For SnTe (Pnma), the pressure is sought at which the mean nearest-neighbour distance equals 2.9222 Å within 0.0020 Å. The search uses r2SCAN+rVV10 as implemented in the unnamed plane-wave code. The set of permitted settings is limited to 0, 1, 2, 3 and 4 GPa, and any run must use one of these.

Run one is made at 0 GPa and gives 2.9474 Å. It is known that pressure usually brings the atoms closer together. With the present value too high, the search therefore moves to 1 GPa, which returns 2.9382 Å.

Fitting a straight line to the last two results puts the target at roughly 2.7 GPa. The closest setting that can be used is 3 GPa, and it gives 2.9226 Å. With 2.9226 Å at 3 GPa, the target of 2.9222 Å is met. The search is complete after three runs.